Which of 9 crystals that contain calcium has an extinction coefficient at 193 nm of 1.0, within 0.1? The extinction coefficient at 193 nm is calculated with PBEsol in VASP, one candidate at a time. For each candidate, the minimum direct gap is already known from previous calculations. The table lists these values.

| candidate | minimum direct gap (eV) |
|---|---|
| CaF2 (fluorite) | 7.47 |
| CaHF (half-Heusler) | 4.94 |
| CaWSe4 (I4_1/a) | 0.37 |
| CaAg2S2 (P-3m1) | 0.77 |
| CaTa2Bi2O9 (I4/mmm) | 2.56 |
| Ca2GeO4 (I4/mmm) | 3.75 |
| CaHF (P4/nmm) | 2.44 |
| CaWS4 (I4_1/a) | 0.83 |
| CaMg2PN (P4/mmm) | 0.25 |

Among crystals that contain calcium, a larger minimum direct gap mostly goes with a lower extinction coefficient at 193 nm, according to earlier results. The search uses this as a guide.

For a start, CaHF (half-Heusler) is taken. Its extinction coefficient at 193 nm is 0.5.

Since the value is too low, CaTa2Bi2O9 is chosen next for its smaller minimum direct gap, 2.56 eV. It gives 1.9.

Joining the last two results by a straight line suggests a minimum direct gap of about 4.09 eV. Ca2GeO4, at 3.75 eV, is the nearest remaining candidate and gives 1.0.

That matches the target of 1.0, so this is the crystal sought. The search stops here.